### Pressure as a handle on the lattice parameter b of Si2SnC (Pmm2)

At which pressure does the lattice parameter b of Si2SnC (Pmm2) come to 3.866 Å, within 0.004 Å? Calculations with PBE in VASP answer this. For this exercise, the available settings are limited to 0, 3, 6, 9 and 12 GPa.

The search begins at 0 GPa, which gives 3.951 Å. So far the result is too high, and it is known that pressure usually shortens the lattice parameters. The search therefore continues with 3 GPa and obtains 3.923 Å. Taking a straight line through the last two points, the target falls at about 9.1 GPa. Running at the nearest setting, 9 GPa, gives 3.881 Å. From a linear estimate based on the last two runs, the target lies near 11.1 GPa. The closest setting we can use is 12 GPa, giving 3.867 Å. With this, the result is within the tolerance and we stop after four runs.